# On the number of layers required for a given band gap of WS2 (P6_3/mmc)

This section seeks the number of layers that brings the band gap of WS2 (P6_3/mmc) to 1.27 eV within 0.06 eV, using a series of LDA calculations in SIESTA. The set of settings at which calculations were possible is limited to 1, 2, 3 and 4 layers.

The first calculation, at 1 layer, gives 2.04 eV. A value that is too high at an extreme setting leaves only one direction open. Accordingly, 2 layers was examined next, and it gave 1.25 eV. The target is thus reached within the tolerance, and the search ends here.